I want to find the biaxial strain in the (001) plane at which Ge2SiN4 (P2_1/m) has a density of 4.580 g/cm³, to within 0.006 g/cm³. The runs use PET-OMAD-S+D3(BJ) in UPET 0.3.1. Runs are possible only at the following settings: 0, +0.8, +1.6 and +2.4 %.

The run at 0 % comes out at 4.708 g/cm³. So far the result is too high. It is known that stretching a crystal usually lowers its density. That points to +0.8 % as the next setting, and it gives 4.664 g/cm³. The straight line through the two latest points crosses the target at roughly +2.33 %. At +2.4 %, the nearest setting, the value is 4.579 g/cm³. The target of 4.580 g/cm³ is now met within the tolerance, so the search ends after three runs.

For reference, here are all of these runs in the order they were carried out.

```
strain (%)  density (g/cm³)
0                     4.708
0.8                   4.664
2.4                   4.579
```